Which of these 12 crystals that contain gold has an elastic constant C12 of 227.36 GPa, within 4.00 GPa? I calculate the elastic constant C12 one candidate at a time, with PBEsol in VASP.

Known formation energies of the candidates, from earlier calculations:

```
candidate,structure,formation energy (eV/atom)
Mg2AgAu,Heusler,-0.4473
LaAu,CsCl type,-0.7378
GaAuO2,P6_3/mmc,-1.2484
CaAuBi,half-Heusler,-0.7394
AuPt3,Cu3Au type,0.0554
ScAuS2,R-3m,-1.1963
ScAuSi,half-Heusler,-0.7262
AgAuSn,I4/mmm,-0.1329
Au3Sn,I4/mmm,-0.0653
AuSn,P4/mmm,-0.0563
GaAu2,I4/mmm,-0.1258
ZrCdAu6Se6,R3,-0.2447
```

Earlier results for crystals that contain gold show that those with a higher formation energy mostly have a higher elastic constant C12. I use this to choose candidates.

The first calculation, for GaAu2, gives 126.56 GPa. Too low a result was obtained, and the next candidate, AuPt3, was picked for its higher formation energy of 0.0554 eV/atom. Its result is 229.16 GPa. This crystal fits, which ends the search.